### Search for a target mean nearest-neighbour distance among crystals of three elements

Which of 8 crystals of three elements has a mean nearest-neighbour distance of 2.102 Å, to within 0.008 Å? The mean nearest-neighbour distance is obtained candidate by candidate from r2SCAN calculations in GPAW 26.7.0.

The mean atomic mass of each candidate is already known and is listed below.

| candidate | mean atomic mass (u) |
|---|---|
| ScAl3C3 (P6_3/mmc) | 23.13 |
| Ta2NiO6 (Cmmm) | 57.40 |
| Fe2NiPt (Pmm2) | 91.37 |
| LiAlO2 (P3m1) | 16.48 |
| VWC (Pna2_1) | 82.26 |
| InFeO3 (R3c) | 43.73 |
| Mo2As2O (R-3m) | 71.55 |
| ScAlO3 (R3c) | 23.99 |

The choice of candidates rests on a trend seen in earlier results for crystals of three elements, where a higher mean atomic mass mostly comes with a larger mean nearest-neighbour distance.

LiAlO2 is taken first and gives 1.774 Å. A result below the target calls for a crystal with a higher mean atomic mass. The next candidate, InFeO3 (43.73 u), gives 1.988 Å. Joining the two latest results by a straight line gives a mean atomic mass of roughly 58.25 u for the target. Among those left, Ta2NiO6 (57.40 u) is nearest, and its result is 1.949 Å. For Ta2NiO6, the value departs from the target rather than approaching it. The mean atomic mass thus accounts for only part of the variation, and further candidates are needed. As the result falls short of the target, the next candidate has a higher mean atomic mass. This is Mo2As2O, at 71.55 u, which gives 2.107 Å. This crystal thus meets the target of 2.102 Å within the tolerance and ends the search after four runs.